## Step by step: choosing the biaxial strain in the (001) plane for a wanted band gap in Mg3As2 (Pn-3m)

Here we want to know what biaxial strain in the (001) plane brings the band gap of Mg3As2 (Pn-3m) to 1.13 eV, within a tolerance of 0.02 eV. Each step is a calculation with r2SCAN using the unnamed code. Keep in mind that runs can only be done at the following settings: 0, +0.8, +1.6 and +2.4 %.

Our first try is at +1.6 %, and it gives 1.03 eV. That is too low. With only one run, we do not yet know which way to go, so a second run is made at +0.8 %. It gives 1.14 eV. Here the result matches the target of 1.13 eV within the tolerance, and the search ends. For a finer answer, interpolation between the runs puts exactly 1.13 eV at roughly +0.873 %.